To identify a crystal with a lattice parameter a of 3.822 Å (tolerance 0.030 Å) among 9 crystals of space group I4/mmm, r2SCAN+rVV10 calculations were run in the unnamed code for one candidate at a time. For all candidates, the mean atomic mass had been determined previously. The values are listed below.

| candidate | mean atomic mass (u) |
|---|---|
| HgF | 109.79 |
| Ba2HfO4 | 73.88 |
| LaC2 | 54.31 |
| ZrH2 | 31.08 |
| SrO2 | 39.87 |
| CeC2 | 54.71 |
| Sr2Sb | 99.00 |
| TiAl3 | 32.20 |
| NbAl3 | 43.46 |

Among crystals of space group I4/mmm, earlier results showed that the lattice parameter a was mostly larger where the mean atomic mass was higher, and candidates were chosen accordingly. The initial candidate, LaC2, gave a lattice parameter a of 3.936 Å. As the last result was too high, the search moved to a lower mean atomic mass and took NbAl3 (43.46 u), giving 3.828 Å. With this result, the crystal that was looked for had been found.